A crystal with a maximum zone-centre phonon frequency without LO shift of 3091.3 cm⁻¹, within 8.0 cm⁻¹, was searched for among 12 crystals of space group P2_1/c. To this end, the maximum zone-centre phonon frequency without LO shift was computed with SevenNet, using SevenNet-0+D3(BJ), for one candidate at a time. The volume per atom of each candidate, as known from earlier calculations, is listed in the following table.

| candidate | volume per atom (Å³) |
|---|---|
| ZnSnN2 | 14.3 |
| TiSnPb2O6 | 13.0 |
| ScAl2InO6 | 11.0 |
| LaScAl2O6 | 12.2 |
| SrLa2ZrO6 | 15.7 |
| MgNb2O6 | 11.6 |
| YScAl2O6 | 11.4 |
| ScAl2BiO6 | 12.0 |
| HfTiPb2O6 | 13.1 |
| ZrTiPb2O6 | 13.3 |
| La2ZrPbO6 | 16.4 |
| H4C5 | 9.0 |

The choice of the next candidate was based on earlier results for crystals of space group P2_1/c, according to which a larger volume per atom is mostly accompanied by a lower maximum zone-centre phonon frequency without LO shift. For MgNb2O6, the first candidate, the maximum zone-centre phonon frequency without LO shift was calculated as 848.1 cm⁻¹. This result is too low, so a crystal with a smaller volume per atom was chosen next: H4C5, whose volume per atom is 9.0 Å³. It gave 3087.7 cm⁻¹. This crystal is therefore the one that was sought, and the search was ended.